**Which pressure gives the target band gap in ZnTe (zinc blende)**

Aim: find the pressure at which ZnTe (zinc blende) has a band gap of 2.23 eV, within 0.02 eV. Method: r2SCAN, run in GPAW. The choice is restricted to 0, 1, 2 and 4 GPa.

Starting at 0 GPa, the value comes out at 1.86 eV. 2 GPa comes next and gives 2.06 eV. The opening run, made at the end of the range, came out too low, which left only one direction to search.

On a linear estimate the target lies at about 3.7 GPa. The nearest setting that can be used is 4 GPa. It gives 2.23 eV. The result is within the tolerance. The search is complete after three runs.